This search goes through 9 crystals of space group R-3 that contain chlorine to find one whose minimum optical phonon frequency is 112 cm⁻¹, within 2 cm⁻¹. Candidates are run one at a time with rVV10 in the unnamed code.

Each candidate's mean atomic mass is known in advance. The values are:

| candidate | mean atomic mass (u) |
|---|---|
| Cu2SnCl6 | 51 |
| Ag2ReCl6 | 68 |
| CrCl3 | 40 |
| Li2ReCl6 | 46 |
| Na2ReCl6 | 49 |
| Au2ReCl6 | 88 |
| ZrCu2Cl6 | 48 |
| Cu2ReCl6 | 58 |
| Cu2GeCl6 | 46 |

In earlier results for crystals of space group R-3 that contain chlorine, the minimum optical phonon frequency has mostly been lower where the mean atomic mass is higher, so the mean atomic mass serves as a guide for picking candidates.

We start with Au2ReCl6, which gives 36 cm⁻¹. That is too low, so the next candidate has a lower mean atomic mass: Li2ReCl6, with 46 u. It gives 82 cm⁻¹. The result is below the target. We move to a crystal with a lower mean atomic mass, CrCl3 at 40 u, and obtain 113 cm⁻¹. Its result is within the tolerance, so the search stops here with this crystal as the answer.